A search was made among 12 crystals of space group Pmm2 that contain molybdenum for a Young's modulus of 243.70 GPa, within 9.00 GPa, with each candidate calculated in turn using MACE-MPA-0 in MACE. Values of the mean nearest-neighbour distance for each candidate were available from earlier calculations and are listed in the following table.

| candidate | mean nearest-neighbour distance (Å) |
|---|---|
| NbW2MoC4 | 2.1968 |
| NbPt2Mo | 2.7496 |
| TaWMo2P4 | 2.4430 |
| Ta2WMoN4 | 2.1870 |
| AlPt2Mo | 2.7165 |
| WMoN2 | 2.1625 |
| NbMoN2 | 2.1954 |
| VMoN2 | 2.1180 |
| Mo2AsN | 2.3337 |
| Mo2AsP | 2.4584 |
| TaMoN2 | 2.2031 |
| CrNi6Mo | 2.5021 |

In earlier results for crystals of space group Pmm2 that contain molybdenum, crystals whose mean nearest-neighbour distance was larger mostly had a lower Young's modulus. Candidates were chosen with this in mind.

The first candidate was TaMoN2, whose Young's modulus came out as 420.98 GPa.

As the value exceeded the target, the next candidate was Mo2AsP, whose mean nearest-neighbour distance was larger at 2.4584 Å. The result was 308.37 GPa.

The value lay above the target, so the search moved to a larger mean nearest-neighbour distance. For CrNi6Mo, with 2.5021 Å, the calculation gave 246.54 GPa.

With this result the search was complete, as the crystal met the target.